Calculations with PBEsol in VASP were used to find the share of Ge replaced by Sn at which Si5Ge3 (Amm2) has a formation energy of 0.0668 eV/atom, within 0.0070 eV/atom. Calculations are restricted to the settings 0, 33.3, 66.7 and 100 %, and no others can be run.

The first run, at 66.7 %, gave 0.0888 eV/atom.

Too high a value was obtained, and one run does not show which way to go. A second run at 100 % gave 0.1472 eV/atom.

The direction was wrong, so the search turned to the other side, to 0 %, which gave 0.0130 eV/atom.

From a straight line through the last two runs, the target is expected at about 40 %. The closest available setting is 33.3 %, and it gave 0.0694 eV/atom.

This lies within the tolerance, and the search was stopped after four runs.